## Tuning the volume per atom of Ru2BiAsO6 (R3) by pressure

At which pressure does the volume per atom of Ru2BiAsO6 (R3) equal 11.526 Å³, within 0.040 Å³? The question is answered by PBEsol calculations in GPAW. The setting can take only the values 0, 3, 6 and 12 GPa, and no others are available for calculation.

The initial run is made at 3 GPa and gives 11.272 Å³. At this stage the result was too low. It is known that pressure lowers the volume per atom. Accordingly, the search moved to 0 GPa, where the calculated value was 11.532 Å³. With 11.532 Å³ at 0 GPa, the target is met after two runs.